The question is at which biaxial strain in the (0001) plane the minimum direct gap of ScInO3 (R32) reaches 4.80 eV, within 0.03 eV. I answered it with mBJ calculations in VASP. Before these calculations, the structures had been relaxed with PBEsol, which is another method. Only 0, +1, +2 and +3 % are available as settings for the runs, so intermediate values can't be checked directly.

I started at +3 % and got 4.56 eV.

That first value was too low, and because it came from the setting at the edge of the range, there's just one direction left to try. +2 % came next and gave 4.78 eV.

That's within the tolerance, so the search is done.